Using CHGNet 0.3.0 in the chgnet package, we searched for the pressure that brings the lattice parameter a of Pb2TeS (P4/nmm) to 4.410 Å, with a tolerance of 0.010 Å. Only the settings 0, 1.5, 3 and 4.5 GPa were available for runs, and no values between them have been computed.

We began at 1.5 GPa and obtained 4.476 Å.

The value obtained so far was too high, and since pressure usually shortens the lattice parameters, the search moved to 3 GPa, which gave 4.410 Å.

The result matches the target of 4.410 Å within the tolerance, and with two runs made the search was finished.